### Determination of the biaxial strain in the (0001) plane at which Mg2SiSnO6 (R3) attains a target volume per atom

The question addressed was at which biaxial strain in the (0001) plane the volume per atom of Mg2SiSnO6 (R3) attains 10.75 Å³, within 0.03 Å³. It was answered by PBE calculations performed with VASP 6.6.1. Calculations can be performed only at the following settings: -1.5, 0, +1.5 and +3 %.

The search was started at 0 %. The result was 10.29 Å³. So far the result is too low. It is known that stretching a crystal usually gives it more volume. Accordingly, +1.5 % is chosen as the next setting, and 10.52 Å³ is obtained. A linear estimate from the two most recent runs gives about +3.0 %. Since +3 % is the nearest available setting, it was used. The result was 10.75 Å³. The target of 10.75 Å³ is thus met within the tolerance, and the search is ended after three runs.